We want the pressure that brings the lattice parameter a of AlCuAgPt (Pmmm) to 3.6230 Å, with a tolerance of 0.0040 Å. To find it, we run calculations with PET-MAD-S 1.6 in UPET at several settings. The available settings are limited to 0, 3, 6 and 9 GPa.

We start at 0 GPa. The result is 3.6794 Å. The current value is too high, and pressure usually shortens the lattice parameters. Both together point to 6 GPa as the next setting. Running it gives 3.6229 Å. That is close enough to the target of 3.6230 Å, and we can stop.